Finding the pressure that gives MgAg2 (Cmcm) a desired mean nearest-neighbour distance

This section seeks the pressure at which MgAg2 (Cmcm) attains a mean nearest-neighbour distance of 2.7535 Å, to within 0.0040 Å, using PBEsol as implemented in VASP 6.6.1. Calculations are available only at 0, 4, 8 and 12 GPa, so the answer can be given only in terms of these settings.

At 0 GPa, the initial run produces 2.8139 Å.

The value obtained so far is too high, and since pressure usually brings the atoms closer together, the next run was placed at 8 GPa, which gave 2.7518 Å.

No further calculation is required, as this result already lies within the tolerance.

Interpolation between the calculated points places the setting for exactly 2.7535 Å at about 7.78 GPa.